Following the lattice parameter c of CoAuAs (P-62m) as the pressure changes, up to the target value

Using PBEsol in VASP, we look for the pressure that brings the lattice parameter c of CoAuAs (P-62m) to 2.8918 Å, within 0.0040 Å. Keep in mind, though, that runs are possible at 0, 2.5, 5 and 7.5 GPa and nowhere in between.

First we try 2.5 GPa. That gives 2.9159 Å. What we have so far is too high. Physics helps here: pressure usually shortens the lattice parameters. Following that, the next setting is 7.5 GPa, and it gives 2.8693 Å. Following a straight line through the last two results lands us near 5.1 GPa. Running at the closest setting, 5 GPa, we get 2.8891 Å. That does it: at 5 GPa we get 2.8891 Å, which meets the target of 2.8918 Å, after three runs.

Here are all of those runs again, listed in the order we did them.

```
pressure (GPa)   c (Å)
2.5             2.9159
7.5             2.8693
5               2.8891
```